**Crystals that contain niobium: a search by density of states near the Fermi level**

Goal: a density of states near the Fermi level of 1.622 states/eV per atom, within 0.050 states/eV per atom. Candidates: 10 crystals that contain niobium. Method: PBE in GPAW, one candidate per run. We already have the volume per atom of each candidate from earlier calculations. They are listed below.

```
candidate                  volume per atom (Å³)
Nb3VN4 (Pm-3m)                            10.37
Nb2WMo3 (Cmm2)                            16.47
Nb2CN (Imm2)                              11.17
NbVMo (I4mm)                              15.72
RbNbF3 (cubic perovskite)                 16.53
Sr2TiNbO6 (P4/mmm)                        12.83
Nb3Al (Pm-3n)                             17.52
TaNb (R-3m)                               18.73
NbWSi4 (Amm2)                             14.48
NbN (P-62m)                               11.47
```

The rule for crystals that contain niobium is simple. A larger volume per atom mostly comes with a higher density of states near the Fermi level. So volume per atom guides the search.

Start with NbVMo. The result is 1.036 states/eV per atom. This is too low, so we need a larger volume per atom. Nb3Al has 17.52 Å³. Its result is 1.587 states/eV per atom. The result meets 1.622 states/eV per atom. This is the crystal we sought, found after two runs.